## Density of Mg2Zn3Cd3O8 (P3m1) as a function of biaxial strain in the (11-20) plane

Calculations with PBEsol, carried out in VASP 6.6.1, are used to find the biaxial strain in the (11-20) plane that brings the density of Mg2Zn3Cd3O8 (P3m1) to 5.43 g/cm³, within 0.01 g/cm³. Runs exist for -1.2, 0, +1.2 and +2.4 % only.

Starting at -1.2 % yields 5.54 g/cm³. The value so far is too high. Since stretching a crystal usually lowers its density, the next setting is 0 %, on the side this points to. It gives 5.49 g/cm³.

A straight line through the last two runs reaches the target at about +1.4 %. The nearest available setting is +1.2 %, which gives 5.44 g/cm³. The run at +1.2 % gives 5.44 g/cm³, which meets the target. In total three runs were needed.